## Screening crystals that contain oxygen for a target volume per atom

We look for a crystal among 12 crystals that contain oxygen whose volume per atom is 8.693 Å³, to within 0.300 Å³. Each candidate is calculated in turn with MS-B86bl, using VASP.

For all candidates, the mean atomic mass is known in advance. The values are as follows.

| candidate | mean atomic mass (u) |
|---|---|
| BeO (P4_2/mnm) | 12.51 |
| Y6Al2O (Fm-3m) | 67.04 |
| TiSn3O8 (Immm) | 44.33 |
| Ca2CuO3 (Immm) | 31.95 |
| SiGe6O8 (F-43m) | 39.46 |
| IrO2 (rutile) | 74.74 |
| MgHg2O3 (P3m1) | 78.91 |
| HfO2 (Pnma) | 70.16 |
| YCuO2 (P6_3/mmc) | 46.11 |
| Si3SnO8 (Pmmm) | 27.58 |
| BaPbO3 (cubic perovskite) | 78.51 |
| SrCdO2 (P4/mmm) | 58.01 |

In earlier results for crystals that contain oxygen, crystals with a higher mean atomic mass were mostly found to have a larger volume per atom. This is taken into account when selecting the next candidate.

1. The first candidate is TiSn3O8, and its volume per atom comes out as 12.011 Å³.
2. To bring the value down, we go to a lower mean atomic mass. The candidate Si3SnO8, at 27.58 u, gives 9.114 Å³.
3. The result lies above the target. We therefore move to a lower mean atomic mass and calculate BeO (12.51 u), which yields 7.318 Å³.

The search was stopped after three runs. Its rule, together with the values obtained, points to a mean atomic mass somewhere between 12.51 u and 27.58 u, and no untried candidate lies there. The closest result was the one for Si3SnO8, which gave 9.114 Å³.